**Tuning the lattice parameter a of AlInTe2S (single layer) through the share of In replaced by Sc**

We searched for the share of In replaced by Sc that gave AlInTe2S (single layer) a lattice parameter a of 3.862 Å, within 0.002 Å. The calculations used PBE in GPAW. Runs were possible only at 0, 33.3, 66.7 and 100 %.

We started at 0 %. The result was 3.914 Å. The first run had used the setting at one end of the range. Its result was too high. Only settings on one side were left. The next was 66.7 %. It gave 3.867 Å.

The result improved but did not reach the target. At 100 %, further along, we got 3.862 Å. That fell within the tolerance. No further run was needed.